Tuning the lattice parameter c of Zn2Al2O5 (P6_3/mmc) by pressure

This section asks which pressure gives Zn2Al2O5 (P6_3/mmc) a lattice parameter c of 22.275 Å, within 0.020 Å, and answers it with PET-OMat-S calculations in UPET. Calculations can be done at 0, 4, 8 and 12 GPa and at no other setting.

The first value, obtained at 0 GPa, is 22.571 Å.

It is known that pressure usually shortens the lattice parameters. With the current value too high, the search continues at 4 GPa, which yields 22.417 Å.

A straight line through the last two runs reaches the target at about 7.7 GPa. The nearest setting available is 8 GPa, which gives 22.278 Å.

This agrees with 22.275 Å to within the tolerance, and the search is complete.